**Tuning the volume per atom of Zr2HfTi3N6 (C2/m) through the biaxial strain in the (001) plane**

The aim is to find the biaxial strain in the (001) plane at which the volume per atom of Zr2HfTi3N6 (C2/m) reaches 10.812 Å³ within 0.010 Å³. Each run uses r2SCAN in VASP 6.6.1. Only the settings -1.5, -1, -0.5 and 0 % are available for calculation.

The first run, at 0 %, gives 10.850 Å³. The search has so far given a value that is too high. We used the fact that stretching a crystal usually gives it more volume to choose the next setting. That setting is −1 %. The result is 10.702 Å³. Between −1 % and 0 % the value crosses the target. At −0.5 %, within that range, the result is 10.775 Å³. The settings −0.5 % and 0 % are neighbours among those available. The target of 10.812 Å³ lies between their results. Neither result is within the tolerance. The closer one comes from −0.5 %, with 10.775 Å³. A straight line between the two results reaches the target at about −0.25 %.